Using VASP at the PBEsol level, we search for the biaxial strain in the (001) plane at which the volume per atom of ZrHf4N5 (Immm) equals 11.56 Å³ within 0.01 Å³. In the present work, only the settings 0, +0.5, +1 and +1.5 % were accessible to calculation.

An initial calculation at 0 % yields 11.42 Å³.

The value obtained so far is too low. Since stretching a crystal usually gives it more volume, the next run used +1 %, which gave 11.56 Å³. The value thus meets the target of 11.56 Å³ within the stated tolerance, and the search ends here after two runs.